### W3MoSe4S4 (Pm): finding the strain along [010] under uniaxial stress that gives a target transverse strain

At which strain along [010] under uniaxial stress does the transverse strain of W3MoSe4S4 (Pm) come to 0.209 %, within 0.020 %? We answered this with PET-MAD-S 1.6+D3(BJ) calculations in UPET. Only -1.5, -0.75, +0.75 and +1.5 % are available as settings for the runs.

Starting at +1.5 %, we obtain -0.245 %. It is known that a crystal that is stretched in one direction usually shrinks across it. The result so far was too low, so the next setting was +0.75 %. This gave -0.135 %. The linear estimate is -1.60 %. The nearest setting we can use is -1.5 %. It gives 0.214 %. The target was 0.209 %, and this result is within the tolerance. The search ended after three runs.